Which of 8 films with (010) faces that contain silicon has a density of states near the Fermi level of 1.1 states/eV per atom, within 0.1 states/eV per atom? The density of states near the Fermi level is calculated with PBE in the unnamed plane-wave code, one candidate at a time. Values of the mean nearest-neighbour distance from earlier calculations are given below for all candidates.

| candidate | crystal structure | film | mean nearest-neighbour distance (Å) |
|---|---|---|---|
| Ti2CuSi(010) | – | 7 Å, Cu at the surface | 2.464 |
| Ni3PdSi4(010) | P2_1/m | 6.8 Å | 2.267 |
| ZrWSi2Ge2(010) | Amm2 | 7.1 Å | 2.609 |
| NiPdSi2(010) | Pmc2_1 | 17.8 Å | 2.348 |
| Si5GeC2(010) | Cm | 10.6 Å | 1.908 |
| Pd2W10Si15Ge3(010) | – | 12 Å, Pd at the surface | 2.567 |
| TiNi4Si2Ge(010) | – | 12 Å, Ti at the surface | 2.339 |
| Ti2SiGe(010) | C2/m | 3.7 Å | 2.626 |

The choice is guided by earlier results for films with (010) faces that contain silicon. In these, a larger mean nearest-neighbour distance mostly accompanies a higher density of states near the Fermi level.

The search starts with Ni3PdSi4(010), which gives 0.4 states/eV per atom.

A value below the target calls for a larger mean nearest-neighbour distance. The choice is Ti2SiGe(010), whose mean nearest-neighbour distance is 2.626 Å, and its result is 1.6 states/eV per atom.

The last two results, taken on a straight line, point to a mean nearest-neighbour distance near 2.476 Å. The next candidate is therefore Ti2CuSi(010), at 2.464 Å, which gives 1.1 states/eV per atom.

The result matches the target of 1.1 states/eV per atom within the tolerance. This crystal is the one looked for.